Crystals of space group R-3m selected by their longitudinal speed of sound

Among 15 crystals of space group R-3m, we search for one whose longitudinal speed of sound equals 3.65 km/s to within 0.10 km/s. Each candidate is calculated in turn with MACE-MPA-0 in MACE.

As a starting point, the following table gives the mean nearest-neighbour distance of each candidate, taken from earlier calculations.

```
candidate   mean nearest-neighbour distance (Å)
Hf2V2WC5                                  2.171
Mo3Sb2                                    2.729
MgAg                                      2.919
Zr5C2N3                                   2.312
LaNd                                      3.712
AlNiCu2                                   2.550
In2Fe3Mo3                                 2.631
SrMgTe2                                   3.104
InFe2Co4Si                                2.375
IrMo                                      2.761
ZrCr4N5                                   2.092
TiAl3Co3W                                 2.592
CuRu                                      2.643
SrPbSe2                                   3.136
Ge3Sn3N8                                  1.998
```

Earlier results give a useful pointer here: among crystals of space group R-3m, those with a larger mean nearest-neighbour distance tend, in most cases, to have a lower longitudinal speed of sound. A first calculation on LaNd yields 2.83 km/s. Being below the target, this result leads us to SrPbSe2, which has a smaller mean nearest-neighbour distance of 3.136 Å. The calculation returns 3.47 km/s. A linear estimate from the last two results suggests a mean nearest-neighbour distance near 2.974 Å. The closest remaining candidate is MgAg, with 2.919 Å, which yields 3.85 km/s. From a linear estimate based on the last two results, the target should lie at a mean nearest-neighbour distance near 3.033 Å. The nearest remaining candidate, SrMgTe2 at 3.104 Å, gives 3.71 km/s. This crystal is therefore the one being looked for, and the search stops.